A shear modulus of 179.53 GPa, within 7.00 GPa, is the target for a search among 11 crystals of the NiAs type. The calculations use PBEsol in the unnamed code, one candidate after another. The formation energy of each candidate is known from earlier calculations and is listed below.

<table>
<tr><th>candidate</th><th>formation energy (eV/atom)</th></tr>
<tr><td>SiPb</td><td>0.528</td></tr>
<tr><td>InI</td><td>−0.532</td></tr>
<tr><td>MgTe</td><td>−0.844</td></tr>
<tr><td>NbN</td><td>−1.319</td></tr>
<tr><td>PdSb</td><td>−0.453</td></tr>
<tr><td>PdSe</td><td>−0.299</td></tr>
<tr><td>HfN</td><td>−1.852</td></tr>
<tr><td>SmY</td><td>0.017</td></tr>
<tr><td>ZrSi</td><td>−0.526</td></tr>
<tr><td>PdGe</td><td>−0.398</td></tr>
<tr><td>NiSb</td><td>−0.307</td></tr>
</table>

For crystals of the NiAs type, earlier results link a higher formation energy to a lower shear modulus in most cases. The choice of the next candidate follows this trend.

1. Starting with ZrSi, the result is 47.36 GPa.
2. Too low, so the search moves to a lower formation energy. The choice is HfN, with −1.852 eV/atom, which gives 178.09 GPa.

This is the crystal that was looked for, and the search stops here.